Here are 12 crystals that contain antimony. We want one whose minimum direct gap comes to 1.379 eV, within 0.060 eV. Candidates are calculated one after another with PBE0@PBE in GPAW 26.7.0. The geometries used here were relaxed in advance with PBE.

For every candidate, the mean atomic mass is already known:

| candidate | mean atomic mass (u) |
|---|---|
| TlSbO3 (R-3) | 74.8 |
| B4SbAs2P (Pmm2) | 43.2 |
| NaLiNbSbS6 (R3) | 43.7 |
| InAlSb2 (P3m1) | 96.3 |
| LiSbO2 (R-3m) | 40.2 |
| Al7Sb3As3P (P1) | 57.8 |
| TlSbTe2 (R-3m) | 145.3 |
| InAlSb2 (R3m) | 96.3 |
| Al2InSb3 (P3m1) | 89.0 |
| Sr2InSbN4 (C2/m) | 58.5 |
| Al3SbAsP (P3m1) | 51.4 |
| TaSbO5 (Cmmm) | 54.7 |

Earlier results for crystals that contain antimony show a pattern. Those with a higher mean atomic mass mostly have a smaller minimum direct gap. That helps steer the search.

1. The first candidate is Al3SbAsP. Its minimum direct gap comes out at 1.960 eV.
2. That is too high, so the next candidate should have a higher mean atomic mass. The choice is TlSbO3, whose mean atomic mass is 74.8 u. It gives 4.118 eV.
3. With TlSbO3, the value went the wrong way. The mean atomic mass clearly does not tell the whole story. We continue. With the result too high, TlSbTe2 came next because of its higher mean atomic mass (145.3 u). It gave 0.815 eV.
4. This is below the target. A candidate with a lower mean atomic mass should help, and InAlSb2 (P3m1) has one, at 96.3 u. Its result is 1.422 eV.

This crystal is the one the search was looking for.